**Locating the biaxial strain in the (001) plane at which Al4SbAs2P (I-4) attains a given minimum direct gap**

We seek the biaxial strain in the (001) plane at which the minimum direct gap of Al4SbAs2P (I-4) equals 0.809 eV to within 0.009 eV. The calculations use PBEsol as implemented in VASP 6.6.1. Runs are limited to 0, +0.8, +1.6 and +2.4 %, and no intermediate settings are available.

Starting at 0 %, we obtain 0.995 eV.

A value that is too high at the outermost setting leaves only one direction for the search. The next run therefore used +1.6 %, and the value obtained was 0.890 eV.

A straight line through the last two runs reaches the target at about +2.83 %. The nearest available setting is +2.4 %, which gives 0.813 eV.

This meets the target: at +2.4 % the value is 0.813 eV, after three runs in total.